Question: which of 9 crystals that contain antimony has a maximum zone-centre phonon frequency without LO shift of 329.34 cm⁻¹, within 10.00 cm⁻¹? The maximum zone-centre phonon frequency without LO shift is calculated with PET-MAD-S 1.6 in UPET, one candidate at a time. From earlier calculations, the candidates have the following values of bulk modulus.

```
candidate	structure	bulk modulus (GPa)
AlGa3SbP3	Pmm2	70.2
Al2Ga4SbAs5	Pm	61.4
Ga5Sb4P	I-4	53.4
Ge4Sb2IBr	Cm	31.6
InSb	wurtzite	43.7
Al2In4SbP5	Cm	63.7
AlGaIn4Sb6	Cm	44.6
Ga5InSb6	P3m1	46.6
InBSbP	Pmm2	67.2
```

The choice follows a trend seen in earlier results for crystals that contain antimony. There, a higher bulk modulus mostly means a higher maximum zone-centre phonon frequency without LO shift. First candidate: InBSbP, with 747.37 cm⁻¹. Too high, so the search moves to a lower bulk modulus. Ge4Sb2IBr has 31.6 GPa and gives 170.97 cm⁻¹. A straight line through the last two results puts the target at a bulk modulus of about 41.4 GPa. Of the candidates left, InSb comes nearest, with 43.7 GPa. It gives 175.46 cm⁻¹. Below the target. A higher bulk modulus is needed, so Ga5Sb4P comes next, with 53.4 GPa. Its result is 322.64 cm⁻¹. That matches 329.34 cm⁻¹. Search done after four runs.